Runs with MS2 in GPAW 26.7.0 were made to find the biaxial strain in the (0001) plane at which Ba3WO6 (R-3) had a minimum direct gap of 3.206 eV, within 0.005 eV. These calculations started from structures that had already been relaxed with r2SCAN. Only the settings -0.8, 0, +0.8 and +1.6 % were available for the runs.

At 0 %, the first run gave 3.245 eV. Being too high, the first result alone did not indicate which way to move. A second run at +1.6 % gave 3.173 eV. Following a straight line through the last two points, the target was expected at about +0.87 %. The next run, at +0.8 %, gave 3.209 eV. With the result within the tolerance around the target of 3.206 eV, the search was complete after three runs.